We looked for the pressure at which the minimum optical phonon frequency of Ba2HfO4 (I4/mmm) comes to 85 cm⁻¹, give or take 2 cm⁻¹. All runs were done with PBE in Quantum ESPRESSO 7.5. The available runs cover 0, 4, 8 and 12 GPa, and nothing in between or beyond.

The search begins at 0 GPa, with a result of 80 cm⁻¹.

At the end of the range, the first run gave a value that is too low. That leaves settings on one side only. Next is 4 GPa, which gives 89 cm⁻¹.

Between the neighbouring settings 0 GPa and 4 GPa the result passes the target of 85 cm⁻¹, but both miss it by more than the tolerance. So no setting fits. The closest one is 4 GPa, with 89 cm⁻¹, and a straight line between the two results crosses the target at about 2.2 GPa.